**Crystals that contain silicon: locating a crystal with a prescribed formation energy**

We searched 12 crystals that contain silicon for a crystal whose formation energy equals 0.433 eV/atom to within 0.050 eV/atom, calculating one candidate at a time with r2SCAN in VASP.

Values of the volume per atom from earlier calculations are given for all candidates in the table that follows.

| candidate | volume per atom (Å³) |
|---|---|
| TaNbSi4 (P2) | 14.5 |
| Si2N2O (Cmc2_1) | 11.9 |
| Si2Sn (Imm2) | 24.7 |
| Ni2Pd3PtSi3 (Amm2) | 13.4 |
| IrRuSiGe (P4mm) | 13.5 |
| WMoSiN (Pmm2) | 12.8 |
| Mo2Si (P-31m) | 17.6 |
| Mo3Si5C8 (P3m1) | 11.3 |
| CoRuSi4 (R-3m) | 13.7 |
| Si2Sn (P6/mmm) | 20.3 |
| Hf3Ti3Si4 (Amm2) | 16.5 |
| Si2Ge2SnC (I-4m2) | 19.1 |

Candidates were selected using the trend found earlier for crystals that contain silicon: a larger volume per atom mostly came with a higher formation energy.

1. The first candidate was Ni2Pd3PtSi3, for which the formation energy came out as -0.653 eV/atom.
2. Since the value fell short of the target, the next candidate had a larger volume per atom. This was Si2Sn (P6/mmm) (20.3 Å³), which gave 0.588 eV/atom.
3. According to a linear estimate, the target corresponded to a volume per atom of about 19.4 Å³. The next candidate was Si2Ge2SnC (19.1 Å³), which gave 0.430 eV/atom.

The search was concluded with Si2Ge2SnC, which yielded 0.430 eV/atom after three runs.